The maximum gap near the Fermi level of arsenic-doped crystals that contain germanium and a search for a target value

Here the question is which of 8 arsenic-doped crystals that contain germanium has a maximum gap near the Fermi level of 0.44 eV, within 0.01 eV. To answer it, I calculate the maximum gap near the Fermi level with LDA in CP2K, one crystal at a time.

The following table lists the change in volume per atom for every candidate, as known from earlier calculations.

```
candidate,crystal structure,defect,change in volume (%)
SiGe3,R3m,"As-doped, cell of 28 atoms",0.69
Si2GeSn,P-4m2,"As-doped, cell of 32 atoms",-1.29
Ge2Bi2Te5,P-3m1,"As-doped, cell of 36 atoms",-1.93
Sc2Ge2Te5,P-3m1,"As-doped, cell of 36 atoms",-1.91
Si7Ge3,Cm,"As-doped, cell of 30 atoms",0.12
Si7Ge,Amm2,"As-doped, cell of 32 atoms",-0.25
Si3Ge2,Cm,"As-doped, cell of 30 atoms",0.22
Si2GeC,I-42d,"As-doped, cell of 32 atoms",-0.31
```

I choose the next candidate using a trend from earlier results: in arsenic-doped crystals that contain germanium, a larger change in volume per atom mostly comes with a larger maximum gap near the Fermi level.

First I calculate As-doped Si7Ge, which gives 0.32 eV.

That is too low, so I turn to a crystal with a larger change in volume per atom: As-doped SiGe3, whose change in volume per atom is 0.69 %. It gives 0.44 eV.

I have found a match: As-doped SiGe3 gives 0.44 eV, which meets the target. This took two runs.